MgZn3O4 (Cmc2_1): choosing the share of Zn replaced by Cd to reach a given mean nearest-neighbour distance

This section determines the share of Zn replaced by Cd at which MgZn3O4 (Cmc2_1) has a mean nearest-neighbour distance of 2.0419 Å, to within 0.0060 Å, using PBEsol calculations in Quantum ESPRESSO. Only a fixed set of settings could be run, namely 0, 16.7, 66.7, 83.3 and 100 %.

My first calculation was made at 100 % and gave 2.0781 Å. At the extreme setting used first, the result came out too high. This left settings on one side only, and the following run, at 66.7 %, gave 2.0230 Å. According to a linear estimate, the target lies at about 78 %. The run at 83.3 %, as close to this as the settings allow, gave 2.0383 Å. Since this value lies within the tolerance, no further runs were needed, and the search took three runs in total.